Target: a volume per atom of 11.171 Å³ for HfO2 (Pca2_1), within 0.030 Å³. The setting varied is biaxial strain in the (001) plane, and the volume per atom is calculated with PBEsol using VASP. Only the following settings can be checked: -2, -1, 0, +1 and +2 %.

Starting at +1 % yields 11.034 Å³. The value so far is too low. Since stretching a crystal usually gives it more volume, the next run moves to +2 %, which gives 11.189 Å³. That is within tolerance of the target, so the search stops here.